It is to be determined at which pressure the volume per atom of ZrHf3O8 (R-3m) is 10.41 Å³, with a tolerance of 0.03 Å³. PBEsol calculations in VASP 6.6.1 are used for this. Runs are possible at 0, 5, 10 and 15 GPa and at no other settings.

A first run was made at 0 GPa, giving 10.62 Å³.

The value obtained so far is too high. Since pressure lowers the volume per atom, the next run is made with 10 GPa, which gives 10.26 Å³.

Drawing a straight line through the last two results gives about 5.8 GPa for the target. At 5 GPa, the nearest setting available, 10.43 Å³ was found.

This agrees with the target of 10.41 Å³ within the tolerance. The search is therefore completed, after three runs.